Setting the strain normal to the plane of ScGaCu2O4 (P-3m1) by biaxial strain in the (0001) plane

For ScGaCu2O4 (P-3m1), the biaxial strain in the (0001) plane is sought that brings the strain normal to the plane to −0.74 %, within 0.10 %, using PBE calculations in the unnamed code. Calculations are available only at -3, -1.5, +1.5 and +3 %.

A first calculation at −3 % returns 1.43 %. It is known that a crystal that is stretched in a plane usually gets thinner across it. The value so far is too high, so the search continues with −1.5 %, which yields 0.71 %. A straight line through the two latest results meets the target near +1.5 %, so the next run uses +1.5 % and gives −0.71 %. The result lies close enough to −0.74 %, within the tolerance, and the search is complete.

All runs described above are listed below in the order they were made.

| strain (%) | normal strain (%) |
|---|---|
| −3 | 1.43 |
| −1.5 | 0.71 |
| 1.5 | −0.71 |